Search among crystals of space group P3m1 for a target volume per atom

Search over 10 crystals of space group P3m1 for a volume per atom of 9.803 Å³, to within 0.400 Å³. Calculations: r2SCAN in VASP 6.6.1, one crystal at a time.

Candidates with their known mean atomic mass:

```
candidate,mean atomic mass (u)
In2SbP,96
Al5BN6,19
PdPtPI,115
Mg4SiGeO8,23
Al4PN3,23
Hf2WMo3N6,76
TiAl3Pt,65
LuMgCuAs2,83
In2BN3,47
NbVSi,57
```

Guide for the search: among crystals of space group P3m1, the mean atomic mass and the volume per atom have mostly risen together in earlier results, a higher mean atomic mass going with a larger volume per atom.

First candidate: In2SbP, volume per atom 30.231 Å³.

Result above target. Next candidate Al5BN6, whose mean atomic mass of 19 u is lower. It gives 9.700 Å³.

This crystal meets the target of 9.803 Å³. Search ended after two runs.